The aim is to find the share of Te replaced by Se at which the density of GeSnTe2 (Pm) reaches 5.43 g/cm³, within 0.02 g/cm³. This is determined from PBE calculations in CP2K. No runs can be made at settings other than 0, 25, 50, 75 and 100 %.

Starting at 50 %, the result is 5.58 g/cm³. The result lies above the target. With only one run the trend is unknown, so 25 % is tried next and gives 5.71 g/cm³.

The linear estimate from the last two runs is about 79 %. The closest setting that can be run is 75 %, and it gives 5.51 g/cm³. Fitting a straight line to the last two results puts the target near 95 %. The run is made at 100 %, the nearest available setting, giving 5.42 g/cm³. This is within the tolerance, and the search ends here.